**Which of the crystals of four elements has the wanted minimum direct gap**

There are 11 crystals of four elements to choose from. The target is a minimum direct gap of 1.84 eV, with a tolerance of 0.07 eV. The candidates are calculated one after another with PBEsol in SIESTA 5.4.2. Earlier calculations provide the formation energy of all candidates. These values are listed below.

```
candidate    structure  formation energy (eV/atom)
MgSc4ZnS8        F-43m                      -1.883
SrCaNCl            R3m                      -1.795
La2BrNF2         P-6m2                      -3.017
BaCaTi2O6       P4/mmm                      -3.364
HfSnPb2O6         Pmm2                      -2.064
BeCdTeSe          P3m1                      -0.239
HfTiPb2O6         Pmm2                      -2.665
TaNbAg2O6           R3                      -2.055
Mg4Zn4Se3S5        R3m                      -0.995
Ba2ZrPbO6        Fm-3m                      -2.685
MgSnPbSe3         P3m1                      -0.769
```

Among crystals of four elements, a higher formation energy mostly goes with a smaller minimum direct gap. This is known from earlier results. It helps us choose the next candidate. First, HfTiPb2O6 is calculated. The result is 2.39 eV. The last result is above the target. So I looked for a higher formation energy. SrCaNCl has a formation energy of -1.795 eV/atom and gives 2.12 eV. Following a linear estimate, the target should lie at a formation energy of about -0.893 eV/atom. No remaining crystal is closer to this than Mg4Zn4Se3S5, at -0.995 eV/atom. Its result is 1.88 eV. The result lies within the tolerance. This crystal is the answer, found after three runs.